**Finding the right biaxial strain in the (010) plane for the effective hole mass of TaVO5 (P2_1/m)**

To find the biaxial strain in the (010) plane at which TaVO5 (P2_1/m) has an effective hole mass of 2.397 mₑ (within 0.030 mₑ), I did a series of PBEsol runs with SIESTA. These calculations start from structures relaxed earlier with r2SCAN. Bear in mind that the only settings available for runs are -3, -1.5, 0, +1.5 and +3 %.

To begin with I did a run at 0 % and got 2.310 mₑ. Since the result is below the target and one run says nothing about the direction, I ran a second calculation at −3 %, which came to 1.990 mₑ.

A straight line through the last two runs reaches the target at about +0.8 %. The nearest available setting is +1.5 %, which gave 2.411 mₑ. That falls within the tolerance, so no further runs were needed.